## Which of the crystals that contain bismuth has the desired longitudinal speed of sound?

We search among 11 crystals that contain bismuth for one whose longitudinal speed of sound equals 4.108 km/s to within 0.100 km/s. Each candidate is calculated in turn, using SevenNet-l3i5 in SevenNet. The table below lists, for each candidate, the mean nearest-neighbour distance obtained in earlier calculations.

```
candidate	structure	mean nearest-neighbour distance (Å)
TiAlBi2O6	P4/mmm	2.07
CuBiO2	P4mm	2.12
Cr3NiBi4	P-3m1	2.83
GaInBiAs	P3m1	2.71
LaTi2BiO6	P4/mmm	2.13
Sc2AlBiO6	R3	2.02
MgBiSbO6	P4_2nm	2.04
GaBiO3	P6_3/mmc	2.04
Cd2BiSbO6	R3	2.12
Y3BiSe2O4	Amm2	2.45
Ba2NbBiO6	P4/mmm	2.28
```

In earlier results for crystals that contain bismuth, a larger mean nearest-neighbour distance has mostly been accompanied by a lower longitudinal speed of sound. We use this trend to decide which of the candidates to examine.

Our first calculation is for GaInBiAs, and it returns a longitudinal speed of sound of 2.960 km/s.

Because the last value is too low, the next candidate should have a smaller mean nearest-neighbour distance. Ba2NbBiO6, at 2.28 Å, is chosen and yields 5.140 km/s.

A linear estimate from the last two results places the target at a mean nearest-neighbour distance of roughly 2.48 Å. Among those left, Y3BiSe2O4, with 2.45 Å, is nearest, and its result is 4.051 km/s.

This is within the tolerance around the target of 4.108 km/s, so the crystal sought has been found.